Find the strain along [100] under uniaxial stress that brings the mean nearest-neighbour distance of Al2GaInN4 (Pm) to 1.921 Å within 0.001 Å. Calculations use PET-OMAD-S+D3(BJ) in UPET 0.3.1. The available settings are -0.75, 0, +0.75 and +1.5 %. Runs cannot be performed anywhere else.

A first calculation at 0 % yields 1.917 Å.

The value so far is too low. Since stretching a crystal usually moves its atoms apart, the next setting to try is +1.5 %, which gives 1.925 Å.

A linear estimate from the last two runs puts the target near +0.75 %. We take the closest setting, +0.75 %, and obtain 1.921 Å.

That lies within the tolerance, and the search is complete after three runs.

The runs described above are collected in the following table, in the order they were performed.

| strain (%) | mean nearest-neighbour distance (Å) |
|---|---|
| 0 | 1.917 |
| 1.5 | 1.925 |
| 0.75 | 1.921 |